# Search among crystals of space group P4/nmm for a crystal with a prescribed density

Calculations with CP2K 2026.2 at the PBE level were carried out candidate by candidate to find which of 13 crystals of space group P4/nmm has a density of 5.812 g/cm³ within 0.300 g/cm³.

The following table lists the mean atomic mass, already known, for each of the candidates.

| candidate | mean atomic mass (u) |
|---|---|
| SrPd2As2 | 90.06 |
| HfSiS | 79.55 |
| TaRuGe | 118.22 |
| TaMoN | 96.97 |
| ZrAg | 99.55 |
| HfSiO | 74.19 |
| NaMgAs | 40.74 |
| TaSN | 75.67 |
| ZrPbS | 110.16 |
| CaNiGeH | 43.10 |
| HfSiSe | 95.18 |
| YTiGe | 69.80 |
| TaPdGe | 120.00 |

In earlier results for crystals of space group P4/nmm, crystals with a higher mean atomic mass mostly had a higher density as well, which guides the selection here. A first calculation for TaPdGe gives 11.540 g/cm³. The value lies above the target, and the next candidate, HfSiO, has a lower mean atomic mass of 74.19 u. It yields 9.435 g/cm³. Being too high, this led us to a candidate with a lower mean atomic mass, namely NaMgAs (40.74 u), for which the calculation gives 2.849 g/cm³. As the result is too low, YTiGe was taken next because of its higher mean atomic mass, 69.80 u, and it gives 5.442 g/cm³. The search therefore concludes without finding a suitable crystal. According to the guiding rule and the values obtained so far, the mean atomic mass of the wanted crystal should lie between 69.80 u and 74.19 u, but every untried candidate lies outside this window. The nearest value, 5.442 g/cm³, was found for YTiGe.